Finding the share of As replaced by P at which AlInAs2 (Cm) reaches a set effective hole mass

Target: an effective hole mass of 0.253 mₑ for AlInAs2 (Cm), with a tolerance of 0.010 mₑ. The setting to vary is the share of As replaced by P, and the calculations use PBEsol+D3(BJ) in GPAW. Structural relaxation was done beforehand, with r2SCAN. Only the settings 0, 16.7, 50, 83.3 and 100 % are available, so the search is limited to these values.

Run one is at 50 %. It gives 0.220 mₑ. Since the value is too low and one run cannot tell the direction, we also run at 83.3 %. The result is 0.278 mₑ. Neither 50 % nor 83.3 % gives a result within the tolerance, although the target of 0.253 mₑ lies between them and they are neighbours. The better of the two is 83.3 % with 0.278 mₑ. A straight line through both results crosses the target near 69 %.